The goal is a volume per atom of 12.38 Å³, within 0.20 Å³. There are 11 crystals with the Heusler structure that contain molybdenum to choose from, and each is calculated with PBEsol in VASP only when needed.

The mean atomic mass of each candidate is already known and is listed below:

```
candidate  mean atomic mass (u)
Ta2ZnMo                     131
AlFe2Mo                      59
Ta2CdMo                     143
AlRu2Mo                      81
Ti2AlMo                      55
MnMo2Si                      69
Ta2CoMo                     129
Ta2HgMo                     165
TaNbMo2                     116
Ta2InMo                     143
Ti2IrMo                      96
```

Earlier results for crystals with the Heusler structure that contain molybdenum show that those with a higher mean atomic mass mostly have a larger volume per atom, and this guides the choice. We start with Ta2HgMo. Its volume per atom comes out as 17.49 Å³. With the value above the target, AlFe2Mo is chosen for its lower mean atomic mass of 59 u. It yields 12.08 Å³. The last two results, joined by a straight line, point to a mean atomic mass of about 65 u. Of those left, MnMo2Si with 69 u is nearest. It yields 13.51 Å³. After three runs, the search stops without a match. The results so far and the rule behind the search say that the wanted crystal should have a mean atomic mass between 59 u and 69 u. None of the untried candidates falls in that range. The closest result was that of AlFe2Mo, with 12.08 Å³.